Screening crystals of space group Pnma for a target maximum atomic spin moment

Goal: a maximum atomic spin moment of 2.96 μB, within 0.20 μB, among 11 crystals of space group Pnma. Method PBE+U, program VASP, one crystal per run.

From earlier calculations, volume per atom is already available for each candidate:

| candidate | volume per atom (Å³) |
|---|---|
| EuAlAu | 23.4 |
| CaVO3 | 11.2 |
| CaCr2O4 | 10.7 |
| CaEuGe | 30.3 |
| BaGd2O4 | 16.5 |
| Gd2Si3Ge | 20.8 |
| Gd2VB2 | 19.1 |
| SrScCrO4 | 16.8 |
| CaCrGeO4 | 13.9 |
| EuCdAu | 26.3 |
| SrNi2O4 | 11.1 |

For crystals of space group Pnma, earlier results give a trend: where the volume per atom is larger, the maximum atomic spin moment is mostly larger. The choice of candidates follows this.

First candidate: CaEuGe. Maximum atomic spin moment: 6.76 μB. Above target. The next candidate, Gd2Si3Ge, has a smaller volume per atom of 20.8 Å³ and returns 6.91 μB. Gd2Si3Ge moved the result away from the target, against the rule of thumb. Volume per atom does not decide alone. Search continues. Since the result is too high, CaCr2O4 follows, its volume per atom being smaller at 10.7 Å³. It gives 2.95 μB. That meets the target of 2.96 μB, so this crystal is the one looked for. Stopped after three runs.